Among 10 films with (100) faces, we look for one with a work function of 6.0 eV, to within 0.1 eV. Each candidate is calculated in turn, with PBEsol in SIESTA 5.4.2.

Here is the mean nearest-neighbour distance for each candidate, taken from earlier calculations.

| candidate | crystal structure | film | mean nearest-neighbour distance (Å) |
|---|---|---|---|
| W4Mo(100) | – | 13 Å, W at the surface | 2.63 |
| Cr2SeO3(100) | – | 9 Å, Se at the surface | 1.93 |
| TiCu(100) | P4/nmm | 9.4 Å | 2.53 |
| WO2(100) | rutile | 5.0 Å | 1.94 |
| TiGaSb(100) | Fdd2 | 6.6 Å | 2.68 |
| Ni2Cu3(100) | C2/m | 3.6 Å | 2.37 |
| YAgSb2(100) | P4/nmm | 6.4 Å | 2.95 |
| YPt(100) | Pnma | 10.4 Å | 2.83 |
| Cu3Sn(100) | Pmmn | 6.4 Å | 2.60 |
| ZrTiSi2(100) | Pmn2_1 | 3.7 Å | 2.52 |

For films with (100) faces, earlier results suggest a simple rule: a larger mean nearest-neighbour distance mostly means a smaller work function. We follow it here. Our first calculation, for Cu3Sn(100), gives 4.6 eV. That is too low, so next we take a crystal with a smaller mean nearest-neighbour distance: Ni2Cu3(100), whose mean nearest-neighbour distance is 2.37 Å. It gives 4.6 eV. The value is too low. Going to a smaller mean nearest-neighbour distance, the next candidate is WO2(100) at 1.94 Å, giving 6.0 eV. This crystal meets the target, and we stop after three runs.